**Selection among crystals of space group Pm-3 by maximum zone-centre phonon frequency without LO shift**

The task is to find which of 11 crystals of space group Pm-3 has a maximum zone-centre phonon frequency without LO shift of 272.6 cm⁻¹, within 4.0 cm⁻¹. The maximum zone-centre phonon frequency without LO shift is calculated for one candidate at a time with PET-OMat-S in UPET 0.3.1.

The table below lists the mean nearest-neighbour distance of each candidate, taken from earlier calculations.

```
candidate,mean nearest-neighbour distance (Å)
CuPtW6,2.550
AlGaW6,2.567
AlGaMo6,2.546
NiRuMo6,2.518
PtIrMo6,2.554
Ti6AlNi,2.532
Nb6ZnNi,2.626
Cr6InSi,2.212
CoPtW6,2.540
CoNiMo6,2.504
Nb6InSn,2.732
```

The selection relies on a trend seen in earlier results for crystals of space group Pm-3: a larger mean nearest-neighbour distance mostly accompanies a lower maximum zone-centre phonon frequency without LO shift.

The first calculation, for CuPtW6, gives 245.9 cm⁻¹.

This is below the target, so a crystal with a smaller mean nearest-neighbour distance is taken next: CoNiMo6, with a mean nearest-neighbour distance of 2.504 Å. It gives 285.6 cm⁻¹.

A linear estimate from the last two results puts the target near a mean nearest-neighbour distance of 2.519 Å. The nearest remaining candidate is NiRuMo6 (2.518 Å), which yields 274.3 cm⁻¹.

This meets the target within the tolerance, and the crystal sought is thus identified.